# Selection among crystals of space group Immm of a crystal with a prescribed maximum zone-centre phonon frequency without LO shift

Among 10 crystals of space group Immm, a crystal is sought whose maximum zone-centre phonon frequency without LO shift is 164.8 cm⁻¹, to within 20.0 cm⁻¹. For this purpose the maximum zone-centre phonon frequency without LO shift is calculated candidate by candidate with PET-OMat-S using UPET 0.3.1. For each candidate, the bulk modulus has already been calculated. The values are given below.

```
candidate	bulk modulus (GPa)
Ti4NbN5	277
Zr4NbN5	249
Hf4NbN5	261
Sn3Se2S	50
Cu3BrCl2	59
CoW3Si8	200
Zr3Hf2N5	242
V3CN2	294
Mg3NiC4	120
TaW3Si8	205
```

Among crystals of space group Immm, earlier results indicate that the maximum zone-centre phonon frequency without LO shift is mostly higher where the bulk modulus is higher. The candidates are selected with this in mind. For the first candidate, Zr3Hf2N5, the calculation gives 501.8 cm⁻¹. To lower the result, a crystal with a lower bulk modulus is required, and Mg3NiC4, with 120 GPa, is selected. It gives 1407.8 cm⁻¹. The result for Mg3NiC4 moved away from the target, contrary to the rule of thumb, so the bulk modulus evidently does not account for everything. The search is continued. To lower the result, a crystal with a lower bulk modulus is required, and Sn3Se2S, with 50 GPa, is selected. It gives 158.1 cm⁻¹. The target of 164.8 cm⁻¹ is met within the tolerance, and the search among the crystals ends here.